### Using the biaxial strain in the (0001) plane to reach a given density for HfVCN (R3m)

At what biaxial strain in the (0001) plane does the density of HfVCN (R3m) reach 10.171 g/cm³, to within 0.010 g/cm³? We answer this with calculations using SevenNet-l3i5 in SevenNet 0.13.0. Calculations are possible at -1.5, -1, -0.5 and 0 %, but not at any setting in between.

The first calculation is made at 0 % and gives 10.134 g/cm³. At this stage the value is too low. We know that stretching a crystal usually lowers its density, so we move to -1 % and obtain 10.256 g/cm³. A straight line through the last two runs reaches the target at about -0.30 %. The nearest available setting is -0.5 %, which gives 10.195 g/cm³. The search ends without a match. Settings -0.5 % and 0 % are neighbours and their results lie on either side of 10.171 g/cm³, but both miss the tolerance. Of the two, -0.5 % comes closest with 10.195 g/cm³. Joining the two results with a straight line gives an estimate of about -0.30 % for the target.